### Target volume per atom of FeCoNiPd (Pmmm): scan over biaxial strain in the (100) plane

Calculations with PBEsol in GPAW were used to find the biaxial strain in the (100) plane giving FeCoNiPd (Pmmm) a volume per atom of 11.68 Å³, within 0.03 Å³. The set of settings was fixed in advance at -3, -1.5, 0, +1.5 and +3 %, so runs could be made at these values only.

The run at +3 % came first and gave 12.10 Å³. The value so far was too high. Since stretching a crystal usually gives it more volume, the next run used +1.5 %, which gave 11.98 Å³. The step had helped but fell short, and a run further on at 0 % gave 11.85 Å³. A linear estimate from the last two runs put the target at about -2.0 %. The run was made at -1.5 %, the nearest available, and gave 11.70 Å³. This was close enough to 11.68 Å³, and the search was closed after four runs.